Among 12 crystals of space group I4/mmm, a crystal with a volume per atom of 17.85 Å³ within 0.30 Å³ is sought. The candidates are calculated one after another with r2SCAN in the unnamed code.

The table below lists the known mean atomic mass of each candidate.

<table>
<tr><th>candidate</th><th>mean atomic mass (u)</th></tr>
<tr><td>NiIr2Si6</td><td>67.96</td></tr>
<tr><td>Zr3C2N</td><td>51.95</td></tr>
<tr><td>Nb2V</td><td>78.92</td></tr>
<tr><td>Nd2CuO4</td><td>59.43</td></tr>
<tr><td>InNi3</td><td>72.72</td></tr>
<tr><td>NbRe2</td><td>155.11</td></tr>
<tr><td>Hf2Cu</td><td>140.18</td></tr>
<tr><td>HgPb2H6</td><td>69.00</td></tr>
<tr><td>Hf2Ag</td><td>154.95</td></tr>
<tr><td>Sr2CaMgF8</td><td>32.63</td></tr>
<tr><td>LaScPb</td><td>130.36</td></tr>
<tr><td>LaRu2Si2</td><td>79.44</td></tr>
</table>

The choice of candidates was guided by earlier results for crystals of space group I4/mmm, according to which those with a higher mean atomic mass mostly show a larger volume per atom.

Calculation of HgPb2H6 as the first candidate yields 12.56 Å³. The result lies below the target. Accordingly, LaScPb, whose mean atomic mass of 130.36 u is higher, is calculated next and gives 30.36 Å³. From a straight line through the last two points, the target is expected near a mean atomic mass of 87.24 u. Among those remaining, LaRu2Si2 (79.44 u) is nearest, and its calculation gives 17.88 Å³. The target of 17.85 Å³ is reached within the tolerance, and the search was completed after three runs with this crystal.